### Matching a target formation energy within crystals that contain indium

Among 10 crystals that contain indium, I searched for one with a formation energy of -2.20 eV/atom, to within 0.05 eV/atom, calculating candidates one by one with PBEsol in VASP.

Each candidate is listed with its mean atomic mass, known beforehand.

```
candidate              mean atomic mass (u)
Li6In5Cd (P3m1)                          61
In5Ag9 (P3m1)                           110
In3As2N (P3m1)                           85
AlIn7Sb3As2P3 (Pm)                       90
InCuAg (Cm)                              95
InCo3Cu3Ag3Pd2 (P3m1)                    85
La3Zr3In2C2 (P-4m2)                      94
InCuO2 (R-3m)                            53
Al5In3Sb4As2P2 (Cm)                      74
Al3InSn2O8 (Cm)                          40
```

Earlier results for crystals that contain indium show that those with a higher mean atomic mass mostly have a higher formation energy. I use this to guide the choice.

The first run, on InCuAg, gives 0.01 eV/atom. Too high, so I move to a lower mean atomic mass and pick Al3InSn2O8 (40 u). The result is -2.21 eV/atom. The result is close enough to -2.20 eV/atom, which makes this the crystal I was after.